The task is to locate the strain along [0001] under uniaxial stress at which Y3Sc3InN7 (R3m) reaches a minimum direct gap of 1.04 eV, with a tolerance of 0.01 eV. Calculations were done with PBE in SIESTA 5.4.2. Only the following settings can be checked: -1.5, 0, +1.5 and +3 %.

At 0 %, the starting point, the result is 1.00 eV.

A second point is needed to find the direction, as the value is too low. At −1.5 % it is 1.04 eV.

The result meets the target (1.04 eV) within tolerance. Search complete.